Which of 12 films with (11-20) faces had an electron affinity of 4.2 eV, within 0.1 eV? To find out, we calculated the electron affinity of one candidate at a time, using LDA in GPAW. We did not relax the structures in this step. They had already been relaxed with PBE. The following table shows the band gap for each candidate, taken from earlier calculations.

```
candidate         crystal structure                    film  band gap (eV)
InSb(11-20)                wurtzite                   9.4 Å           0.91
CdHgAsI(11-20)                  R3m                   9.2 Å           1.07
AlGaPN(11-20)                  P3m1                   5.3 Å           0.88
In2B2AsP3(11-20)                  –  7 Å, As at the surface           0.44
MgZnSeS(11-20)                 P3m1                  16.1 Å           1.96
CdPbTeSe(11-20)                 R3m                   4.4 Å           1.94
Be3Se2O(11-20)                    –  11 Å, O at the surface           3.14
SnPbSeS(11-20)                  R3m                   8.5 Å           0.97
ZnTe(11-20)                wurtzite                   6.5 Å           2.07
ZnHg2SeS2(11-20)               P3m1                   4.2 Å           1.61
Ga2SbP(11-20)                     –  8 Å, Sb at the surface           1.02
AgInTe2(11-20)                  R3m                   7.0 Å           0.46
```

We used a trend seen in earlier results for films with (11-20) faces: those with a larger band gap mostly had a smaller electron affinity. This guided which candidate we picked.

1. As the first candidate we took In2B2AsP3(11-20). The result was 4.6 eV.
2. This was too high, so next we chose a crystal with a larger band gap: AlGaPN(11-20), whose band gap is 0.88 eV. It gave 4.8 eV.
3. Against the rule of thumb, AlGaPN(11-20) took us further from the target. This showed that the band gap alone did not decide the result, and the search went on. We were above the target. Following the rule of thumb, we tried ZnHg2SeS2(11-20), whose band gap of 1.61 eV is larger. The result was 4.4 eV.
4. A straight line through the last two results gave about 1.98 eV for the band gap we needed. The closest candidate still available was MgZnSeS(11-20), at 1.96 eV, and it gave 4.2 eV.

That was close enough, and we had found the crystal we were after.